The candidates are 11 crystals of 5 elements. The goal is a mean nearest-neighbour distance of 2.092 Å, within 0.020 Å. We calculate the mean nearest-neighbour distance of one candidate after another, with PBEsol in the unnamed code. The mean atomic mass of each candidate is already known:

| candidate | structure | mean atomic mass (u) |
|---|---|---|
| Na3AgSb4Se7S | Cm | 78.05 |
| Sr2ZnCu2S2O2 | I4/mmm | 51.54 |
| Ba2CaNb4PbO12 | I4/mmm | 54.28 |
| ZnCu2SiSe2S2 | C2 | 55.33 |
| ZrHfGa2P4F2 | Imm2 | 57.11 |
| Pb2BiSb3S6O6 | P1 | 70.95 |
| Sr2MnAlO5F | Pmmm | 35.62 |
| ScNi6TeC2S | Pm | 52.80 |
| Sr2MnGaO5F | Pmmm | 39.89 |
| Al5In2SbAsP5 | Cm | 51.15 |
| Zr2AlIn2CdNi4 | Amm2 | 78.63 |

Earlier results for crystals of 5 elements show that a higher mean atomic mass mostly goes with a larger mean nearest-neighbour distance. We use this to choose.

Start with Zr2AlIn2CdNi4. The result is 2.558 Å.

Above the target. The next candidate, Al5In2SbAsP5, has a lower mean atomic mass of 51.15 u. It gives 2.415 Å.

The value is too high. A lower mean atomic mass should help, so we try Sr2MnAlO5F (35.62 u). It gives 2.034 Å.

From the last two results, a straight line points to a mean atomic mass near 37.98 u. Sr2MnGaO5F is nearest among the rest, at 39.89 u. It gives 2.046 Å.

Result: no crystal found. The runs so far and the search rule place the mean atomic mass between 39.89 u and 51.15 u. No untried candidate lies in that range. The closest value came from Sr2MnGaO5F, with 2.046 Å.